**Crystals that contain germanium: locating a crystal with a prescribed elastic constant C11**

Among 16 crystals that contain germanium, the aim was to find one with an elastic constant C11 of 166.17 GPa within 10.00 GPa. The elastic constant C11 was calculated for one candidate at a time with PBEsol in VASP.

The table below gives the volume per atom for each candidate, as obtained in previous calculations.

```
candidate           volume per atom (Å³)
SiGe (P6_3/mmc)                    21.22
Zn4SiGeO8 (P3m1)                   10.94
NiRuGe (P4/nmm)                    12.84
RuGe (CsCl type)                   13.49
Mn3Ge (Cu3Au type)                 11.60
In4GeSb2Te (I-42m)                 33.48
MgGeN2 (P3m1)                      11.97
MgGeO3 (R-3c)                      10.83
BaGeF6 (R-3m)                      13.68
CsGeCl3 (R3m)                      29.50
SiGeSn2 (P-4m2)                    27.73
Ru2Ge3 (I4/mmm)                    14.31
K2GeF6 (P-3m1)                     14.16
TaNbGe (P3m1)                      17.75
Ta6SiGe (Pm-3)                     16.55
TiMoGe (P3m1)                      16.14
```

Candidates were selected using the trend found earlier for crystals that contain germanium: a larger volume per atom mostly came with a lower elastic constant C11.

The initial candidate, Mn3Ge, gave an elastic constant C11 of 245.39 GPa.

The value was above the target. A crystal with a larger volume per atom, Ta6SiGe at 16.55 Å³, was calculated next and yielded 362.64 GPa.

The result for Ta6SiGe moved away from the target, against the rule of thumb, so the volume per atom did not determine the outcome by itself. The search continued. The next candidate, SiGeSn2, was chosen for its larger volume per atom of 27.73 Å³, because the previous value was too high. It gave 107.05 GPa.

Since the value fell short of the target, the next candidate had a smaller volume per atom. This was SiGe (21.22 Å³), which gave 165.03 GPa.

This value agreed with the target of 166.17 GPa within the tolerance, and the crystal was taken as the one sought.